Search among crystals of four elements for a target effective hole mass

Among 11 crystals of four elements, a crystal is sought whose effective hole mass is 0.58 mₑ, within 0.03 mₑ. Each candidate is calculated in turn with r2SCAN, using VASP. The band gap of every candidate is known from previous calculations and is tabulated as follows.

| candidate | structure | band gap (eV) |
|---|---|---|
| Al4SeC2S | I-4 | 1.9 |
| Cs2SnPbF6 | P4/mmm | 2.2 |
| HfZn4SnO8 | P2/m | 2.3 |
| Mg2TiGeO6 | C2/m | 2.7 |
| Sc6GaInN8 | C2 | 1.3 |
| Si5GeSn2C2 | Cm | 0.4 |
| Sc4ZnAs4S | R3m | 1.6 |
| Mg3CdSe2S2 | Pm | 2.6 |
| YSc2In2N5 | C2/m | 1.8 |
| Al6Sb2As3P | Pm | 1.1 |
| Sr2SiGeO6 | P4/mmm | 1.9 |

Earlier results for crystals of four elements show that those with a larger band gap mostly have a larger effective hole mass. This guides the choice of candidates. First, Mg2TiGeO6 is calculated, giving 1.01 mₑ. This is too high, so a crystal with a smaller band gap is taken next: HfZn4SnO8, whose band gap is 2.3 eV. It gives 1.12 mₑ. Contrary to expectation, the result for HfZn4SnO8 moved away from the target. This shows that the band gap alone is not decisive. The search proceeds. Since the result is too high, Sc4ZnAs4S is chosen next for its smaller band gap of 1.6 eV. The result is 2.14 mₑ. With Sc4ZnAs4S, the value moved the wrong way, despite the guide. The band gap does not account for everything, and further candidates are calculated. Since the result is too high, Al6Sb2As3P is chosen next for its smaller band gap of 1.1 eV. The result is 0.26 mₑ. The last two results, joined by a straight line, point to a band gap near 1.2 eV. The closest remaining candidate, Sc6GaInN8 (1.3 eV), gives 0.59 mₑ. This crystal fulfils the requirement. No further candidates are examined.